Among 8 crystals that contain hafnium, I looked for one with an effective hole mass of 0.39 mₑ, give or take 0.05 mₑ. Each candidate was calculated separately with revPBE in SIESTA 5.4.2. Here is the minimum direct gap for each candidate, taken from earlier calculations:

| candidate | structure | minimum direct gap (eV) |
|---|---|---|
| Hf2SN2 | P6_3/mmc | 2.0 |
| HfSi3O8 | P2/m | 1.8 |
| HfP2S6 | Fdd2 | 2.3 |
| HfGeO4 | Cmmm | 1.2 |
| Sr2HfSnN4 | C2/m | 0.9 |
| Li2HfWO6 | P4/m | 2.4 |
| HfTiPb2O6 | P4/mmm | 1.7 |
| Hf3SiO8 | Immm | 2.6 |

Among crystals that contain hafnium, the earlier data show minimum direct gap and effective hole mass mostly rising together: a larger minimum direct gap usually means a larger effective hole mass. The choice of candidates follows that.

1. I started with HfSi3O8, which gives 1.73 mₑ.
2. That's too high, so next is a crystal with a smaller minimum direct gap: Sr2HfSnN4, at 0.9 eV. It gives 0.40 mₑ.

It's within the tolerance, so this is the one. Total: two runs.